Screening of crystals that contain gallium by bulk modulus

A bulk modulus of 160.99 GPa, within 5.00 GPa, is the target of this search among 14 crystals that contain gallium. For each candidate, the bulk modulus is obtained from a separate PBE calculation in VASP. The formation energy of each candidate, known from earlier calculations, is listed below.

| candidate | formation energy (eV/atom) |
|---|---|
| Zn2GaNi3 (P4/mmm) | −0.2934 |
| Ga2InSb3 (P3m1) | −0.1321 |
| GaInAsN (I2_12_12_1) | 0.0182 |
| GaIn3Bi4 (P-43m) | 0.0126 |
| AlGa2Bi3 (P6_3mc) | 0.0470 |
| YAlGaN3 (Cm) | −1.1044 |
| Ga4SbAsP2 (Pm) | −0.2726 |
| GaIn2As2P (Imm2) | −0.2618 |
| Ga4SbAsP2 (Amm2) | −0.2825 |
| ScAlGa2N4 (P3m1) | −0.9440 |
| ScAl2GaN4 (Cm) | −1.1586 |
| Ga5Sb4As (Imm2) | −0.1878 |
| Ga2In3Sb2As3 (R3m) | −0.1815 |
| GaPt3 (Cu3Au type) | −0.4320 |

Candidates are selected using a trend found in earlier results for crystals that contain gallium: those with a higher formation energy mostly have a lower bulk modulus.

The first candidate is AlGa2Bi3, for which a bulk modulus of 36.80 GPa is obtained. This result is below the target, so a crystal with a lower formation energy is taken next: ScAlGa2N4, whose formation energy is −0.9440 eV/atom. It gives 162.55 GPa. The target is thereby met within the tolerance, and this crystal is taken as the one looked for.